**Locating a specified maximum atomic spin moment among crystals that contain lithium**

The search covers 13 crystals that contain lithium. Target: a maximum atomic spin moment of 2.574 μB, tolerance 0.100 μB. Each candidate is calculated separately with r2SCAN in VASP.

For each candidate, mean nearest-neighbour distance is already available from earlier calculations:

| candidate | structure | mean nearest-neighbour distance (Å) |
|---|---|---|
| LiLa2FeO6 | R-3 | 1.986 |
| Li6VCl8 | Fm-3m | 2.519 |
| LiHf2FeO6 | Amm2 | 1.945 |
| LiErHg2 | Heusler | 3.051 |
| Li2MnSnS4 | Pc | 2.411 |
| LiCrO2 | R-3m | 2.033 |
| Li7Mn4CoO12 | C2 | 1.950 |
| Li6MnCl8 | Fm-3m | 2.543 |
| LiMnF3 | R-3 | 1.993 |
| LiVPO5 | C2/m | 1.639 |
| Li4NiRu3O8 | R-3m | 2.071 |
| Li2CuF4 | P2_1/c | 1.917 |
| LiSmHg2 | Heusler | 3.156 |

Earlier results for crystals that contain lithium show that a larger mean nearest-neighbour distance mostly goes with a larger maximum atomic spin moment. This guides the choice among crystals that contain lithium. The first candidate is Li2CuF4, with a maximum atomic spin moment of 0.746 μB. To raise the value, a crystal with a larger mean nearest-neighbour distance is taken: Li6VCl8, at 2.519 Å. Its result is 2.642 μB. This crystal satisfies the requirement, so no further candidates are checked. Total: two runs.